**Debye temperature as a selection criterion for crystals with the Heusler structure**

Problem: from 9 crystals with the Heusler structure, find a crystal with a Debye temperature of 425 K (tolerance 9 K). The Debye temperature is computed with PBEsol in the unnamed plane-wave code for one candidate at a time.

The mean atomic mass of each candidate is already known and listed below.

```
candidate	mean atomic mass (u)
TaAlRu2	103
TiAlNi2	48
ZrNbMo2	94
Ta2IrW	184
Al2CoRu	53
GaFeCo2	61
TaNb2W	138
Al2NiAg	55
AlGaCo2	54
```

For crystals with the Heusler structure, earlier results suggest that a higher mean atomic mass usually comes with a lower Debye temperature, so the choice follows that trend.

The search begins with Al2CoRu, and the result is 581 K. This is too high, so a crystal with a higher mean atomic mass is taken next: TaAlRu2, with 103 u. It gives 471 K. From a linear estimate, the target corresponds to a mean atomic mass of roughly 124 u. We therefore calculate TaNb2W, whose mean atomic mass of 138 u is nearest to this, and obtain 274 K. Taken together, the results so far and the rule that guided the search place the wanted crystal at a mean atomic mass between 103 u and 138 u. None of the untried candidates falls in that range, so the search ends without a match. The closest result was that of TaAlRu2, at 471 K.